The question is which biaxial strain in the (111) plane brings the density of InAs (zinc blende) to 5.528 g/cm³, within 0.010 g/cm³. It is answered by PBEsol calculations carried out with GPAW. Runs are available at -1.2, 0, +1.2 and +2.4 % and at no intermediate or further settings.

At 0 %, the first calculation gives 5.612 g/cm³.
It is known that stretching a crystal usually lowers its density. With the current value too high, this points to +2.4 % as the next setting. The run gave 5.433 g/cm³.
A linear estimate based on the last two runs gives +1.1 %. This is rounded to the nearest available setting, +1.2 %, which gives 5.523 g/cm³.
This meets the target: at +1.2 %, the value is 5.523 g/cm³.